**Selection from crystals of space group P-43m that contain nitrogen by Grüneisen parameter**

Using PET-OMAD-S in UPET, we calculate the Grüneisen parameter of 10 crystals of space group P-43m that contain nitrogen in sequence until one reaches 0.92 within 0.03. Previous calculations provide the following values of Debye temperature for the candidates:

| candidate | elastic Debye temperature (K) |
|---|---|
| Al3BN4 | 1086.1 |
| Al4P3N | 577.0 |
| In4SbN3 | 268.6 |
| Al4As3N | 423.7 |
| Ga4P3N | 444.9 |
| GaB3N4 | 1201.5 |
| In4AsN3 | 289.8 |
| Al4PN3 | 701.3 |
| InB3N4 | 901.0 |
| B4AsN3 | 1149.0 |

Prior data on crystals of space group P-43m that contain nitrogen link a higher Debye temperature with a larger Grüneisen parameter in most cases. This relation directs the search.

The first candidate is B4AsN3, with a Grüneisen parameter of 1.27. The value is too high. Next comes Al4PN3, with a lower Debye temperature of 701.3 K, giving 0.25. A straight line through the last two results puts the target at a Debye temperature of about 995.4 K. Of the remaining candidates, Al3BN4 comes nearest (1086.1 K) and gives 0.90. The search concludes with this crystal, which matches the target.